Choosing the biaxial strain in the (001) plane that gives Fe7Co5Ni2 (P2/m) a wanted mean nearest-neighbour distance

We look for the biaxial strain in the (001) plane at which Fe7Co5Ni2 (P2/m) has a mean nearest-neighbour distance of 2.4530 Å. A deviation of up to 0.0009 Å is accepted. The calculations use PET-OMat-S in UPET 0.3.1. Calculations are available only at -1, 0, +1 and +2 %.

The first run is at +2 %. It gives 2.4579 Å. The last value was too high. It is known that stretching a crystal usually moves its atoms apart. We therefore try 0 %. With this setting the result is 2.4451 Å. By a linear estimate, the target lies at about +1.2 %. We take the nearest available setting, +1 %. The result is 2.4525 Å. This is within the tolerance of the target. The search stops here.